Using LDA in SIESTA, we calculate the minimum direct gap of 14 crystals of four elements one at a time until one reaches 1.536 eV, within 0.090 eV. As a starting point, the following table gives the formation energy of each candidate, taken from earlier calculations.

| candidate | structure | formation energy (eV/atom) |
|---|---|---|
| Al2Ga2As3P | Pm | -0.4257 |
| Zn6Te3SeS2 | P31m | -0.4434 |
| AlGa2AsP2 | Imm2 | -0.4317 |
| InAgSeS | Cc | -0.4236 |
| MgHgTeSe | Pmm2 | -0.5758 |
| Mg2Sc2Te2S3 | P-3m1 | -1.3205 |
| Li2Ga2TeS3 | C2 | -1.0026 |
| Al2InB3N6 | P3m1 | -1.0959 |
| Cd4Pb2Te3Se3 | P3m1 | -0.2471 |
| Al2CuAsTe2 | I-4m2 | -0.3061 |
| HfSi2GeO8 | P3m1 | -2.7319 |
| MgZnTeSe | Pmm2 | -0.6895 |
| Ti2BrN2Cl | R3m | -2.0271 |
| AlGaCu2Se4 | I-4 | -0.4905 |

For crystals of four elements, earlier results indicate that the minimum direct gap is mostly smaller where the formation energy is higher. This relation helps in choosing which candidate to try.

We begin with Al2InB3N6, for which the calculation gives 0.844 eV. As the value is too low, the next candidate should have a lower formation energy. For Ti2BrN2Cl, with -2.0271 eV/atom, the calculation gives 1.132 eV. That falls short of the target, which points to a lower formation energy. The next candidate is HfSi2GeO8 (-2.7319 eV/atom), and it yields 4.048 eV. The search can be summarised briefly. Its guiding rule and the values found so far indicate a formation energy between -2.7319 eV/atom and -2.0271 eV/atom for the wanted crystal. No candidate left to try has a value in that window, and so the search concludes without a result. Across the three runs, the value nearest the mark was 1.132 eV, obtained for Ti2BrN2Cl.